One candidate at a time, PBE calculations in VASP 6.6.1 give the density of 13 crystals of space group P-3m1 that contain sulfur, until one reaches 5.42 g/cm³ within 0.20 g/cm³.

Each candidate's mean atomic mass is already available, as listed below.

| candidate | mean atomic mass (u) |
|---|---|
| MgS | 28.2 |
| Si2Bi2S | 101.2 |
| SnPb2S3 | 104.9 |
| Ga2PdS2 | 62.0 |
| Ca5Si2S2 | 35.6 |
| Ga4SnS3 | 61.7 |
| In7S | 104.5 |
| Hf2SnS2 | 108.0 |
| Nb2PdS2 | 71.3 |
| Hg2S3 | 99.5 |
| ZnIn2S4 | 60.5 |
| Sn2S3 | 66.7 |
| Sn3Se2S | 91.0 |

In crystals of space group P-3m1 that contain sulfur, earlier results link a higher mean atomic mass mostly to a higher density. This trend guides which candidate comes next.

The first candidate is Si2Bi2S, with a density of 7.11 g/cm³. The result is too high. Next is Nb2PdS2, whose mean atomic mass is lower (71.3 u), giving 6.33 g/cm³. A linear estimate from the last two results gives a mean atomic mass of about 36.4 u. The closest remaining candidate, Ca5Si2S2 at 35.6 u, yields 2.54 g/cm³. The last two results, joined by a straight line, point to a mean atomic mass of about 62.7 u. The nearest candidate left is Ga2PdS2 (62.0 u), which gives 5.54 g/cm³. This crystal satisfies the target within tolerance and is the one sought.